For MoSeS (P-3m1), we seek the strain along [11-20] under uniaxial stress that yields a band gap of 0.693 eV to within 0.006 eV, by means of r2SCAN+D3(BJ) calculations in VASP. The settings considered here are limited to -1.5, -1, -0.5 and 0 %.

Starting at 0 %, we obtain 0.656 eV. The starting setting lay at the end of the available range and produced a value that was too low. Only settings on one side are thus admissible, and −1 %, tested next, gives 0.736 eV. From a linear estimate through the last two points, the target should lie at roughly −0.46 %. At −0.5 %, the closest available setting, we obtain 0.695 eV. The result agrees with 0.693 eV to within the tolerance, so the search ends here, after three runs in total.